## Adjusting the maximum zone-centre phonon frequency without LO shift of Zn2TeS (R3m) by varying the strain along [0001] under uniaxial stress

To determine the strain along [0001] under uniaxial stress at which Zn2TeS (R3m) attains a maximum zone-centre phonon frequency without LO shift of 278.69 cm⁻¹, within 0.60 cm⁻¹, a series of PBE calculations was carried out in GPAW. Calculations are available only at 0, +0.75, +1.5 and +2.25 %, so the search is confined to these settings.

A first run at +1.5 % produces 274.80 cm⁻¹.

The result lies below the target. To find out which way to go, a further run at +0.75 % was performed, which gives 279.04 cm⁻¹.

That result falls within the tolerance, which brought the search to an end.

By interpolation, the value would equal 278.69 cm⁻¹ precisely at approximately +0.812 %.